This part looks for the pressure that gives Sc2Al2GaInN6 (C2) a lattice parameter c of 5.298 Å, within 0.006 Å. All runs use PBEsol in VASP. We can only run the calculation at 0, 4, 8 and 16 GPa.

Our first run is at 0 GPa and gives 5.343 Å.

The value so far is too high. Since pressure usually shortens the lattice parameters, the next setting to try is 8 GPa, which gave 5.281 Å.

A linear estimate based on the last two runs gives about 5.8 GPa. The closest available choice is 4 GPa, which yields 5.311 Å.

The search ends without a match. Results for 4 GPa and 8 GPa, two neighbouring settings, fall on either side of 5.298 Å, and neither is close enough. The nearest is 4 GPa, which gave 5.311 Å. Interpolating linearly between them gives about 5.7 GPa for the target.